## Search over strain along [010] under uniaxial stress for a given transverse strain of AlCl3 (C2/m)

The question is which strain along [010] under uniaxial stress brings the transverse strain of AlCl3 (C2/m) to −0.08 %, with a tolerance of 0.02 %. It is answered with PET-OMAD-S+D3(BJ) calculations in UPET. Only the following settings can be computed: -1, -0.5, +0.5 and +1 %.

The initial run is at −1 %. It gives 0.19 %. The value so far is too high. Since a crystal that is stretched in one direction usually shrinks across it, the next setting is +0.5 %, which gives −0.09 %.

The value falls inside the tolerance, which ends the search. Interpolated between the runs, the setting for exactly −0.08 % is about +0.446 %.